For SnSe2 (I-42d), the strain along [110] under uniaxial stress giving a band gap of 2.295 eV within 0.004 eV is sought through HSE06 calculations in the unnamed code. We considered exclusively the values -4.5, -3, -1.5 and 0 %.

Starting from 0 %, the result is 2.323 eV. Starting from the outermost setting produced a result that was too high. This leaves one side of the range, and -1.5 % is tried next, giving 2.296 eV. The result agrees with the target of 2.295 eV within the tolerance, and the search is complete.